**Matching a target formation energy within a set of crystals that contain strontium**

Which of 12 crystals that contain strontium has a formation energy of -3.00 eV/atom, within 0.10 eV/atom? Candidates were calculated one after another with WC in SIESTA 5.4.2.

The mean atomic mass of each candidate is already known and listed below.

```
candidate           mean atomic mass (u)
SrTl (CsCl type)                     146
Sr3V2O8 (R-3m)                        38
SrCd2S3 (Cmmm)                        68
SrZn5 (P6/mmm)                        69
Sr3ZrTi2O9 (P-3m1)                    40
BaSrTi2O6 (Amm2)                      42
Sr2CaTe3 (P-3m1)                     100
SrCaF4 (P4/mmm)                       34
Sr2ZrSnO6 (P4/mmm)                    48
SrSnO3 (R-3c)                         51
Sr3SnO (Pm-3m)                        80
Sr6CaLa7 (Pm)                        110
```

Earlier results for crystals that contain strontium show that those with a higher mean atomic mass mostly have a higher formation energy, and this trend guided the choice of candidates.

The first candidate, BaSrTi2O6, gives a formation energy of -3.37 eV/atom. Next, SrSnO3 was chosen for its higher mean atomic mass of 51 u, since the previous value was too low. It yields -2.31 eV/atom. From the last two results, a straight line meets the target at a mean atomic mass of roughly 45 u. Among those left, Sr2ZrSnO6 is nearest with 48 u, and its result is -2.96 eV/atom. This crystal is therefore the one sought, and the search ended after three runs.